**Finding the right pressure for a target volume per atom of LaGa2Ni (Cmmm)**

Using r2SCAN in VASP 6.6.1, we search for the pressure that gives LaGa2Ni (Cmmm) a volume per atom of 18.1 Å³, within a tolerance of 0.1 Å³. Only the settings 0, 3, 6, 9 and 12 GPa can actually be computed here.

A first run at 0 GPa comes out at 19.7 Å³. The current value is too high. From physics, pressure lowers the volume per atom, so the search moves on to 3 GPa. The result is 19.1 Å³. The last two runs, joined by a straight line, point to roughly 8.0 GPa. We take 9 GPa, the nearest option, which gives 18.1 Å³. That is within the tolerance, so the search ends here after three runs.

Here are all of these runs together, in the order in which we did them.

```
pressure (GPa)  volume per atom (Å³)
0                               19.7
3                               19.1
9                               18.1
```